The question considered here is which strain along [111] under uniaxial stress brings the band gap of PbSe (rock salt) to 0.31 eV, to within 0.01 eV. It is answered by calculations in ABINIT with G0W0@PBE. The crystal structures used in these calculations had previously been relaxed with PBE. Runs were possible at -3, -2, -1 and 0 % only, and the discussion below is confined to these settings.

The first calculation, at 0 %, gives 0.58 eV. The value obtained at the extreme setting used first is too high. This leaves only the settings on one side to be examined, beginning with −2 %, for which the calculation gives 0.41 eV. A linear estimate based on the last two runs places the target near −3.2 %. The closest setting that can be used is −3 %, and there the result is 0.31 eV. The deviation from the target is within the tolerance. The search is accordingly complete after three runs.